Selecting among crystals of space group Cm a crystal with a prescribed effective hole mass

Among 13 crystals of space group Cm, one is sought whose effective hole mass equals 0.088 mₑ within 0.020 mₑ. The candidates are calculated one after the other with PBEsol in GPAW.

Earlier calculations provide the band gap for every candidate, as shown below.

<table>
<tr><th>candidate</th><th>band gap (eV)</th></tr>
<tr><td>Zn3HgSe4</td><td>0.5</td></tr>
<tr><td>Zn3HgTe4</td><td>0.6</td></tr>
<tr><td>Zn3HgS4</td><td>1.2</td></tr>
<tr><td>Mg2ZnCdS4</td><td>2.0</td></tr>
<tr><td>MgZn6CdO8</td><td>0.8</td></tr>
<tr><td>Zn5CdSe3S3</td><td>1.4</td></tr>
<tr><td>Ge3Te2S</td><td>0.4</td></tr>
<tr><td>RbKY2Cd2As4</td><td>0.7</td></tr>
<tr><td>AlIn2As3</td><td>0.3</td></tr>
<tr><td>MgZn3Hg2Se6</td><td>0.5</td></tr>
<tr><td>Al6Ga4InBSb12</td><td>0.7</td></tr>
<tr><td>Sc2GaInS6</td><td>1.4</td></tr>
<tr><td>Rb2KNaS6</td><td>1.2</td></tr>
</table>

Among crystals of space group Cm, a larger band gap has in earlier results mostly gone with a larger effective hole mass, and the search is guided accordingly.

1. The first candidate is Mg2ZnCdS4, whose effective hole mass comes out as 0.458 mₑ.
2. The result lies above the target. The next choice is therefore Zn5CdSe3S3, whose band gap of 1.4 eV is smaller. Its result is 0.320 mₑ.
3. A straight line through the last two results puts the target at a band gap of about 0.4 eV. Of the crystals left, Ge3Te2S comes nearest, with 0.4 eV. It gives 0.070 mₑ.

This crystal therefore satisfies the condition, and the search ends after three runs.